Target: a mean nearest-neighbour distance of 2.675 Å for Ga4BiSb3 (P-43m), within 0.001 Å. The setting varied is biaxial strain in the (001) plane, and each run is carried out with PET-OMAD-S in UPET. The permitted settings are fixed at 0, +0.8, +1.6 and +2.4 %, and no other values can be requested.

Starting at 0 % gives a value of 2.662 Å. At this point the result is too low. It is known that stretching a crystal usually moves its atoms apart, so the search moves to +0.8 %, obtaining 2.668 Å. The last two runs, joined by a straight line, point to about +1.73 %. Running at the nearest available setting, +1.6 %, gives 2.675 Å. As this falls within the tolerance, the search is complete after three runs.